# Finding the biaxial strain in the (001) plane that gives TaNbO5 (P2/m) a chosen density

For TaNbO5 (P2/m), the density should reach 6.05 g/cm³, within 0.01 g/cm³. The biaxial strain in the (001) plane needed is found with PBEsol in VASP 6.6.1. The choice is limited to -1.5, -0.75, 0, +0.75 and +1.5 %, since runs are possible only there.

A first run at 0 % yields 6.09 g/cm³.

+0.75 % comes next and gives 6.05 g/cm³. It was chosen because the value so far is too high and stretching a crystal usually lowers its density. The result is within the tolerance, and no further run is needed.